We ask what strain along [0001] under uniaxial stress brings the volume per atom of TaNbN2 (P-6) to 11.43 Å³, allowing a deviation of 0.02 Å³. The answer is sought through calculations with PBE in Quantum ESPRESSO. The calculations, however, can be carried out only at the settings -4.5, -3, -1.5 and 0 %, and the answer must therefore be sought among these values.

Starting at 0 %, one obtains 11.55 Å³.

It is known that stretching a crystal usually gives it more volume. With the current value too high, this fixes the side on which the search must continue, and the run with -1.5 % returned 11.44 Å³. This meets the target 11.43 Å³ within the tolerance, which concludes the search after two runs.